Target: minimum direct gap of 1.1 eV ± 0.2 eV among 11 crystals that contain silicon. Candidates are calculated one by one with PBE in SIESTA. The calculations used structures previously relaxed with r2SCAN.

Known mean atomic mass of each candidate:

```
candidate     structure  mean atomic mass (u)
LaTaSiGeO8        I-4m2                 45.71
HfSi5N8             I-4                 30.78
Si2SnPbO8          Imm2                 42.51
SiGeSn4N8            Pm                 49.12
Ca2TiSiO6         Fm-3m                 25.21
Ba3Si6N2O12         P-3                 34.80
SiGe11               Cm                 68.92
Si3N4             Fd-3m                 20.04
KSi2BO6      P2_12_12_1                 20.21
Na2Si2O5           Ccc2                 20.24
Si2GeSnO8          Imm2                 31.29
```

In earlier results for crystals that contain silicon, mean atomic mass and minimum direct gap mostly move in opposite directions: a higher mean atomic mass goes with a smaller minimum direct gap. The next candidate is chosen on that basis. The first candidate is HfSi5N8. Its minimum direct gap comes out as 3.5 eV. Too high. SiGeSn4N8, whose mean atomic mass is 49.12 u, is higher in mean atomic mass and gives 0.9 eV. The result is close enough to 1.1 eV, and the search ends with this crystal.